Our candidates are 8 films that contain arsenic. The goal is an electron affinity of 3.93 eV, within 0.01 eV. Each calculation uses PBE+D4 in CP2K and covers one crystal. From earlier calculations, each candidate has a known mean nearest-neighbour distance. The table collects them.

| candidate | crystal structure | film | mean nearest-neighbour distance (Å) |
|---|---|---|---|
| B2SbAs(11-20) | R3m | 7.0 Å | 2.0932 |
| CdAs(010) | – | 8 Å, As at the surface | 2.5742 |
| Al2GaAs3(010) | Imm2 | 18.1 Å | 2.4483 |
| In5As2P3(110) | – | 10 Å, As at the surface | 2.5549 |
| Cd2SbAs(010) | – | 8 Å, Sb at the surface | 2.6582 |
| Cd2BiAs(010) | – | 8 Å, Bi at the surface | 2.7376 |
| Cd2AsP(010) | – | 8 Å, P at the surface | 2.4672 |
| AlGaInAs3(11-20) | P3m1 | 8.2 Å | 2.4851 |

Among films that contain arsenic, a larger mean nearest-neighbour distance mostly goes with a smaller electron affinity, according to earlier results. That helps us pick the next candidate. First up is Cd2BiAs(010), with an electron affinity of 3.75 eV. That is too low. So next we pick a crystal with a smaller mean nearest-neighbour distance: CdAs(010), at 2.5742 Å. It gives 3.73 eV. CdAs(010) moved us away from the target. The mean nearest-neighbour distance alone does not decide the result. The search continues. We are below the target. So we look for a smaller mean nearest-neighbour distance. Al2GaAs3(010), at 2.4483 Å, gives 4.00 eV. Using a straight line through the last two results, we aim for a mean nearest-neighbour distance near 2.4809 Å. The best match left is AlGaInAs3(11-20), at 2.4851 Å. It gives 3.93 eV. It meets the target within the tolerance. We have found our crystal.